**Search over the pressure for a target longitudinal speed of sound of GeTe (R3m)**

To locate the pressure giving a longitudinal speed of sound of 4.206 km/s (within 0.030 km/s) for GeTe (R3m), a series of PBEsol calculations was run in VASP 6.6.1. The grid of settings comprised 0, 1.5, 3 and 4.5 GPa only.

Starting at 0 GPa, we obtained 3.728 km/s.

Since the result from the extreme setting used first was too low, all remaining candidates lay on one side of it. The run with 3 GPa followed and yielded 4.225 km/s.

The result met the target of 4.206 km/s within the tolerance, so no further runs were made.